Search for the pressure that gives SrHfO3 (cubic perovskite) the wanted volume per atom

At which pressure does the volume per atom of SrHfO3 (cubic perovskite) reach 13.56 Å³, within 0.03 Å³? This was determined with rSCAN calculations in VASP. Only the settings 0, 3, 6 and 9 GPa were accessible in the calculations.

The search begins at 0 GPa, where the result is 13.78 Å³. So far the result is too high, and pressure lowers the volume per atom. The search therefore moves to 6 GPa, where the value is 13.36 Å³.

Joining the last two runs by a straight line gives an estimate of about 3.1 GPa, and the closest setting that can be used, 3 GPa, gives 13.56 Å³. Since this is within the tolerance, no further runs are needed, and the search is complete after three runs.

For reference, the runs discussed above are summarized below in chronological order.

| pressure (GPa) | volume per atom (Å³) |
|---|---|
| 0 | 13.78 |
| 6 | 13.36 |
| 3 | 13.56 |